The pressure at which MnCo3Ni (R3m) attains a volume per atom of 10.036 Å³, within 0.010 Å³, is sought through calculations with PBEsol in VASP 6.6.1. The runs are restricted to 0, 2, 4 and 6 GPa.

At 0 GPa the result is 10.274 Å³.

The value so far is too high. Since pressure lowers the volume per atom, the next run uses 4 GPa, which gives 10.112 Å³.

A linear estimate places the target at about 5.9 GPa. The run at the nearest setting, 6 GPa, yields 10.034 Å³.

The target of 10.036 Å³ is thus met within the tolerance.

A complete list of the runs, in the order made, follows.

```
pressure (GPa)  volume per atom (Å³)
0                             10.274
4                             10.112
6                             10.034
```